We look for a crystal with a minimum direct gap of 2.26 eV within 0.20 eV among 14 crystals of space group C2/m. Each candidate gets its own LDA calculation in CP2K. Earlier calculations supply the formation energy for all candidates. We list them in the table below.

```
candidate,formation energy (eV/atom)
Ga4GeO8,-2.09
Al4GeO8,-3.03
La2AlGaO6,-3.32
Bi4INO4,-0.71
MgTiO3,-3.14
ScGaO3,-2.96
ScIn3Cu4O8,-1.61
ZnSn2O3,-1.36
In4GeO8,-1.72
CdSn3O4,-1.18
Ga3Te2Se,-0.40
Ge3PbO8,-1.72
Sc4Te3Se3,-1.47
GaAlN2,-0.77
```

We let earlier results guide the choice: for crystals of space group C2/m, the minimum direct gap is mostly smaller where the formation energy is higher.

The search begins with Al4GeO8 and obtains 4.19 eV.

Since the value is too high, we choose In4GeO8, with a higher formation energy of -1.72 eV/atom, and obtain 1.25 eV.

Fitting a straight line to the last two results places the target at a formation energy of about -2.17 eV/atom. Ga4GeO8, at -2.09 eV/atom, is the closest of those left, and its result is 2.32 eV.

With this the target 2.26 eV is reached, and this crystal is our answer. The search uses three runs.